I want the lattice parameter a of GeSnPb2 (P3m1) to come to 4.523 Å, within 0.006 Å, and I search for the pressure that achieves this with r2SCAN calculations in VASP. Keep in mind that the calculations cover just 0, 1, 2 and 3 GPa. Values in between were not computed.

The first calculation is at 0 GPa. It gives 4.569 Å.

The value so far is too high. Since pressure usually shortens the lattice parameters, I know which side to search on, and I try 1 GPa next. It gives 4.526 Å.

This is within the tolerance of the target, so I stop here after two runs.